This search asks which of 14 crystals that contain gallium has a Debye temperature of 259 K, within 10 K. We calculate the Debye temperature with SevenNet-l3i5 in SevenNet, one candidate at a time.

Earlier calculations supply these values of the mean nearest-neighbour distance for the candidates:

```
candidate,structure,mean nearest-neighbour distance (Å)
MgGa3InCdO8,R3m,2.05
Na8NbGaO8,C2/m,2.09
AlGa3Cu4O8,C2/m,1.90
Ga5InAs6,P31m,2.50
Cs2AlGaS4,C2,2.64
AlGaIn6N8,Cm,2.04
YScGaN3,Cm,2.06
ScAlGaN3,Cm,1.94
AlGa3Pb2O8,P1,1.89
LuGaB4,Cmmm,1.97
ScGa3,Cu3Au type,2.92
Ga4Sb2AsP,R3m,2.50
AlGaIn2S5O,Cm,2.30
SrAl2GaAs,P3m1,2.72
```

Earlier results for crystals that contain gallium show that those with a larger mean nearest-neighbour distance mostly have a lower Debye temperature. This guides the choice among the candidates.

For ScGa3, the first candidate, the calculation yields 231 K. Since the value is too low, we move to a smaller mean nearest-neighbour distance and calculate SrAl2GaAs (2.72 Å), which yields 223 K. Contrary to the rule of thumb, SrAl2GaAs moves the result away from the target, so the mean nearest-neighbour distance does not tell the whole story. Since the value is too low, we move to a smaller mean nearest-neighbour distance and calculate Ga5InAs6 (2.50 Å), which yields 265 K. This is the crystal the search looks for, so the search stops.